The task is to find the biaxial strain in the (100) plane that gives In4Te2SeS (Cm) a density of 5.543 g/cm³ within 0.007 g/cm³. Each run is a PET-OMat-S calculation in UPET 0.3.1. We can run the calculations at -2.25, -1.5, -0.75 and 0 % and at no other setting.

At -2.25 %, the first calculation gives 5.631 g/cm³.

So far the value is too high. The next setting follows from the fact that stretching a crystal usually lowers its density, which points to -0.75 %. Its result is 5.538 g/cm³.

The value is acceptably close to 5.543 g/cm³, so no further runs are needed.